Target: a minimum direct gap of 3.20 eV for BaSrZr2O6 (P4/mmm), within 0.01 eV. Variable: biaxial strain in the (001) plane. Method: LDA in SIESTA 5.4.2. The geometries come from an earlier relaxation with r2SCAN. Runs can be made only at 0, +1.2, +2.4 and +3.6 %. Settings in between cannot be run.

The search begins at 0 %, with a result of 3.38 eV.

A value that is too high at an end setting leaves one direction open. The search takes that direction. +1.2 % gives 3.29 eV.

A straight line through the last two runs reaches the target at about +2.4 %. The nearest available setting is +2.4 %. It gives 3.20 eV.

This lies within the tolerance. The search ends.